**Searching among crystals that contain scandium for a prescribed volume per atom**

Using SevenNet-0 in SevenNet 0.13.0, we calculate the volume per atom of 15 crystals that contain scandium in sequence until one reaches 13.646 Å³ within 0.500 Å³. The following table gives the known mean atomic mass of every candidate.

| candidate | structure | mean atomic mass (u) |
|---|---|---|
| Sc2Pb | P6_3/mmc | 99.0 |
| GdY3Sc4O12 | Pm | 39.8 |
| Sr3Sc2HfO9 | P-3m1 | 45.0 |
| CuScO2 | R-3m | 35.1 |
| Sc9In2SnB3 | P-3m1 | 52.4 |
| Sc4InB2N7 | Cm | 29.6 |
| ScIr3 | Cu3Au type | 155.4 |
| LaScO3 | R-3c | 46.4 |
| La2ScAlO6 | R-3 | 44.6 |
| YScSi2O7 | C2 | 27.5 |
| NaScF4 | R-3m | 24.0 |
| YSc4In2N7 | Cm | 42.6 |
| ScZrRu6C2 | P4/mmm | 76.7 |
| ScFe2CuS4 | P4/mmm | 43.6 |
| Sc2Al2GaSb5 | Imm2 | 82.2 |

Prior data on crystals that contain scandium link a higher mean atomic mass with a larger volume per atom in most cases. This relation directs the search. We start with Sc4InB2N7, which gives 12.057 Å³. The value is too low. Next comes YSc4In2N7, with a higher mean atomic mass of 42.6 u, giving 12.374 Å³. Linear estimation gives a mean atomic mass of about 94.8 u for the target. Among the candidates left, Sc2Pb lies nearest at 99.0 u, and its result is 23.915 Å³. From a straight line through the latest two points, the target corresponds to a mean atomic mass of about 48.8 u. We calculate LaScO3 (46.4 u), the closest match, and obtain 13.573 Å³. No further candidates need to be examined, since this crystal meets the tolerance.